Which pressure gives TaNbCo6 (P4/mmm) the wanted volume per atom

This entry tracks a search over pressure for TaNbCo6 (P4/mmm). The target is a volume per atom of 11.607 Å³ within 0.030 Å³, and each run uses PBE in VASP. Of all possible settings, only 0, 4, 8, 12 and 16 GPa can be used in a run.

At 0 GPa, the first calculation returns 11.972 Å³. Because pressure lowers the volume per atom, a value that is too high means stepping toward 8 GPa. Result: 11.606 Å³. That meets the target: 8 GPa gives 11.606 Å³, after two runs in total. Exactly 11.607 Å³ would correspond to about 7.98 GPa, interpolated between runs.